One candidate at a time, HSE06 calculations in VASP 6.6.1 give the electron affinity of 10 films that contain arsenic, until one reaches 3.856 eV within 0.010 eV. The crystal structures were relaxed beforehand with PBEsol.

From earlier calculations, the candidates have the following band gaps.

```
candidate        crystal structure                     film  band gap (eV)
AlAs(11-20)               wurtzite                   10.0 Å            2.2
AlGa2Sb2As(100)               Imm2                    8.5 Å            1.2
In2AsP(11-20)                  R3m                    8.4 Å            1.8
CaCd2As2(11-20)              P-3m1                    4.4 Å            1.7
GaAlAs2(11-20)                P3m1                   10.0 Å            2.0
ZnSnAs2(110)                 I-42d                    8.3 Å            1.0
Al5SbAs4(11-20)                R3m                    4.1 Å            2.5
In5As2P3(100)                I-4m2                    8.4 Å            1.8
Al2BAs3(010)                     –  11 Å, As at the surface            1.2
GaInAsP(11-20)                 R3m                    8.1 Å            1.9
```

In films that contain arsenic, earlier results link a larger band gap mostly to a smaller electron affinity. This trend guides which candidate comes next.

The search begins with Al5SbAs4(11-20), at 3.520 eV.

Too low, so we move to a smaller band gap: In2AsP(11-20), with 1.8 eV, gives 3.657 eV.

To raise the result, AlGa2Sb2As(100) is chosen for its smaller band gap of 1.2 eV. It gives 3.862 eV.

The result meets the target of 3.856 eV within tolerance, and the search ends with this crystal after three runs.